Tuning the surface energy of GaAlN2 (P-4m2) by thickness of a film with (100) faces

At which thickness of a film with (100) faces does the surface energy of GaAlN2 (P-4m2) reach 2.271 J/m², within 0.004 J/m²? We answer this with PBEsol calculations in VASP 6.6.1. Only the settings 4.7, 7.9, 11 and 14.1 Å are available for runs.

At 11 Å, the first calculation yields 2.183 J/m². The result falls short of the target. A second run at 4.7 Å is needed to see the trend, and it yields 2.270 J/m². The target is reached at 4.7 Å, with 2.270 J/m². This took two runs.